The biaxial strain in the (100) plane is varied until the calculated volume per atom of NaLiMo2O4 (C2/m) comes within 0.02 Å³ of 9.93 Å³. All runs use PBEsol in VASP. Runs are restricted to the settings -1.6, -0.8, 0, +0.8 and +1.6 %.

The first run, at -0.8 %, gives 9.70 Å³. At this stage the result was too low. It is known that stretching a crystal usually gives it more volume. Accordingly, the search moved to 0 %, where the calculated value was 9.81 Å³. Drawing a straight line through the two latest results gives about +0.87 % for the target. The run is made at +0.8 %, the nearest available setting, and yields 9.92 Å³. This satisfies the tolerance. In total the search comprised three runs.